### Looking for a target elastic constant C11 among crystals of space group P-3m1

Which of these 12 crystals of space group P-3m1 has an elastic constant C11 of 142 GPa, within 3 GPa? We'll check them one by one, using PBE+D3(BJ) in GPAW. First, the formation energy of each candidate. These come from earlier calculations.

```
candidate  formation energy (eV/atom)
HfSnSe4                       −0.8508
ZrSnS4                        −1.1236
TiSnS4                        −0.9545
GaInSeS                       −0.5536
GaInSe2                       −0.5039
BiTe                          −0.1925
ZrTiSe4                       −1.2167
Hf2Se3S                       −1.4262
In2SeS                        −0.5416
ZrHfS4                        −1.6968
ZrSeS                         −1.5161
HfSnS4                        −1.1284
```

For crystals of space group P-3m1, a higher formation energy mostly goes with a lower elastic constant C11. That is what earlier results show. So it guides our choice.

We start with ZrSeS. Its elastic constant C11 comes out at 119 GPa. That's below the target. We go for a lower formation energy: ZrHfS4, with −1.6968 eV/atom. Result: 142 GPa. Good. This is the crystal we wanted.